### A crystal with the wanted formation energy among crystals that contain tungsten

We look for a crystal among 12 crystals that contain tungsten with a formation energy of −0.45 eV/atom, to within 0.02 eV/atom. Each run covers one candidate, with r2SCAN+D3(BJ) in GPAW. For guidance, the table gives the mean atomic mass of every candidate, already known.

```
candidate    structure  mean atomic mass (u)
Nb2ReWS8          Pmm2                  67.7
WSeS                Cm                  98.3
ZrTaW2Se6S2         Pm                  98.1
WS2                R3m                  82.7
HfWSe4              Cm                 113.0
NbWTeSe3          P3m1                 106.9
NbW3Se3S5           Pm                  86.8
V2ReWS8           Pmm2                  60.7
WMoTe2Se2           Pm                 115.5
VWMo2Se8            Pm                  88.2
ZrTaW2SeS7          Pm                  78.6
W2TeS3            C2/m                  98.6
```

Earlier results show that for crystals that contain tungsten the mean atomic mass and the formation energy mostly rise together: a higher mean atomic mass, a higher formation energy. The choice follows this rule.

Run 1, WS2: −1.01 eV/atom. Since the value is too low, we pick WMoTe2Se2, whose mean atomic mass is higher at 115.5 u. The result is −0.45 eV/atom. This crystal is therefore the one looked for. Search complete after two runs.